Adjusting biaxial strain in the (10-10) plane to reach a chosen density in LaGaIn (P-6m2)

For LaGaIn (P-6m2), the density depends on the biaxial strain in the (10-10) plane. Runs with PET-OMat-S in UPET find the biaxial strain in the (10-10) plane that gives 6.762 g/cm³, within 0.010 g/cm³. The choice of setting is limited to -1.5, -0.75, 0, +0.75 and +1.5 %.

The search starts at 0 %. The result is 6.630 g/cm³. The value is too low. We know that stretching a crystal usually lowers its density. So we move to −1.5 %. The result is 6.764 g/cm³. The result is close enough to the target. No further run is needed. Exactly 6.762 g/cm³ lies at about −1.478 %, interpolated between the runs.